**Si5SnC6 (P3m1) and biaxial strain in the (0001) plane: a step-by-step search for a wanted minimum direct gap**

The task is to find the biaxial strain in the (0001) plane at which Si5SnC6 (P3m1) has a minimum direct gap of 2.473 eV, give or take 0.005 eV. We use PBE in GPAW 26.7.0 and try one setting after another. Only 0, +0.75, +1.5 and +2.25 % are available as settings for the runs, and any answer must be chosen from among them.

To get started, we calculate at +1.5 % and obtain 2.502 eV. The value is above the target. Since one run does not show the direction, we try +0.75 % next and get 2.470 eV. This is close enough to 2.473 eV to count as a match, so no further runs are needed. In total we made two runs.